## Target surface energy among films that contain indium

The search covers 13 films that contain indium and looks for a surface energy of 0.775 J/m² within 0.050 J/m². Each candidate is calculated in turn with PET-OMAD-S in UPET. From earlier calculations, the candidates have the following values of mean nearest-neighbour distance:

```
candidate         crystal structure    film  mean nearest-neighbour distance (Å)
InAlN2(11-20)                   R3m   9.9 Å                                1.921
InAuSe2(11-20)                  R3m   6.5 Å                                2.508
YSc2InN4(100)                 I-4m2   9.2 Å                                2.211
Al2Ga2InAs5(010)                 Cm   8.2 Å                                2.459
GaInBAs3(11-20)                P3m1   3.9 Å                                2.247
Al2InP3(100)                   Imm2   8.0 Å                                2.370
Mg5In(10-10)                  P-62m   9.6 Å                                3.098
In4As3N(11-20)                  R3m   6.1 Å                                2.436
Y2ScInN4(11-20)                R-3m   6.8 Å                                2.151
In3Ru(001)                 P4_2/mnm  11.1 Å                                2.649
InCuTe2(010)                   C2/m   8.3 Å                                2.697
GaInP2(110)                  Pmn2_1   3.6 Å                                2.312
AlGaIn2N4(010)                   Cm   8.4 Å                                1.939
```

Among films that contain indium, earlier results show that a larger mean nearest-neighbour distance mostly goes with a lower surface energy. This guides the choice of candidates.

The search starts with In3Ru(001), whose surface energy comes out as 1.414 J/m².

Since the value is too high, the next candidate is Mg5In(10-10), whose mean nearest-neighbour distance is larger (3.098 Å). Result: 0.730 J/m².

With this crystal the target 0.775 J/m² is met, and the search ends after two runs.